The aim is to find, among 12 crystals of three elements, one with a density of 11.20 g/cm³, within 0.20 g/cm³. Candidates are calculated one by one with BLYP+D3(BJ) in VASP 6.6.1.

The mean atomic mass is already known for every candidate:

| candidate | structure | mean atomic mass (u) |
|---|---|---|
| BaZrO3 | cubic perovskite | 55 |
| Sr3SnO | Pm-3m | 80 |
| Mn3SnH | Pm-3m | 57 |
| BaNi2P2 | I4/mmm | 63 |
| LiInPt | P-6m2 | 106 |
| CaAuSi | P-6m2 | 88 |
| KTaO3 | cubic perovskite | 54 |
| Mn3SnN | Pm-3m | 60 |
| BaTiO3 | Amm2 | 47 |
| SrAuSi3 | I4mm | 74 |
| Mg2ZnP2 | P3m1 | 35 |
| BPO4 | I-4 | 18 |

Within crystals of three elements, earlier results indicate that the density is mostly higher where the mean atomic mass is higher. This guides which candidate comes next.

1. First calculated is Mn3SnH: 8.44 g/cm³.
2. Since the result lies below the target, CaAuSi comes next, with a higher mean atomic mass of 88 u. Its value is 7.45 g/cm³.
3. Against the rule of thumb, CaAuSi lands further from the target. The mean atomic mass alone does not decide the outcome, and the search continues. Since the result lies below the target, LiInPt comes next, with a higher mean atomic mass of 106 u. Its value is 11.24 g/cm³.

This is the crystal the search was looking for.